The aim is the pressure at which Ir (hcp) has a volume per atom of 13.837 Å³ (tolerance 0.030 Å³). Runs were done with r2SCAN in VASP. The setting can only take the values 0, 5, 10, 15 and 20 GPa.

A first run at 0 GPa yields 14.358 Å³. The value so far is too high. Since pressure lowers the volume per atom, the next setting to try is 10 GPa, which gives 14.003 Å³.

A straight-line estimate through the last two runs gives about 14.7 GPa. Running the nearest setting, 15 GPa, yields 13.843 Å³. That is within the tolerance of the target, so the search stops here after three runs.

The table below lists every run from this procedure in the order it was carried out.

| pressure (GPa) | volume per atom (Å³) |
|---|---|
| 0 | 14.358 |
| 10 | 14.003 |
| 15 | 13.843 |